Among 14 crystals that contain aluminium, we seek an elastic constant C11 of 90.87 GPa, allowing a deviation of 10.00 GPa. Calculations with optB88-vdW in VASP proceed one candidate at a time. For each candidate, the formation energy is already known from previous calculations. The table collects these values.

| candidate | formation energy (eV/atom) |
|---|---|
| Al4PN3 (P-43m) | -1.17 |
| LiAlAg2 (Heusler) | -0.27 |
| NbAlRu2 (Heusler) | -0.65 |
| Al2CoNi (Heusler) | -0.62 |
| Al2Co (antifluorite) | -0.38 |
| Al2CoPt (Heusler) | -0.78 |
| Al3Co2 (P-3m1) | -0.50 |
| YAlO3 (cubic perovskite) | -3.60 |
| TaAlRu2 (Heusler) | -0.73 |
| TiAl (P4/mmm) | -0.42 |
| Li2TiAl (Heusler) | 0.04 |
| MnAlCoSi (F-43m) | -0.40 |
| AlRu2Mo (Heusler) | -0.30 |
| YAl3 (Cu3Au type) | -0.47 |

The choice of the next candidate follows a trend seen in earlier results for crystals that contain aluminium: a higher formation energy mostly comes with a lower elastic constant C11. A first calculation, for AlRu2Mo, returns 306.97 GPa. The value lies above the target. We therefore choose Li2TiAl, with a higher formation energy of 0.04 eV/atom, and obtain 88.36 GPa. Here the result agrees with the target of 90.87 GPa, which identifies this crystal as the one sought.